We seek the strain along [1-100] under uniaxial stress that brings the volume per atom of CsGa7 (R-3m) to 22.01 Å³. The tolerance is 0.02 Å³. Calculations use PET-OMAD-S in UPET 0.3.1. Calculations are available only at -4.5, -3, -1.5 and 0 %.

The first run, at 0 %, gives 22.45 Å³.

The current result is too high. It is known that stretching a crystal usually gives it more volume. The search therefore moves to -3 %, which gives 22.13 Å³.

The last two runs suggest, by a straight line, about -4.1 %. The closest setting we can use is -4.5 %. It yields 22.01 Å³.

The target is reached within the tolerance. In total, three runs were made.